# The strain along [100] under uniaxial stress that gives SiO2 (rutile) a chosen maximum zone-centre phonon frequency without LO shift

The target is a maximum zone-centre phonon frequency without LO shift of 909.2 cm⁻¹ for SiO2 (rutile), within 0.7 cm⁻¹. The setting to vary is strain along [100] under uniaxial stress. Each run uses PBE in VASP. The settings at which a calculation may be performed are restricted to -0.75, 0, +0.75 and +1.5 %.

A first calculation at 0 % gives 905.3 cm⁻¹.
The value is too low. With one run, the direction is open. A second run at +0.75 % yields 900.2 cm⁻¹.
A straight line through the last two runs reaches the target at about −0.57 %. The nearest available setting is −0.75 %. It gives 909.5 cm⁻¹.
This result is within the tolerance. In total the search used three runs.

The table below lists every run. The runs appear in the order in which they were made.

```
strain (%)  max. phonon at Γ, no LO shift (cm⁻¹)
0                                          905.3
0.75                                       900.2
−0.75                                      909.5
```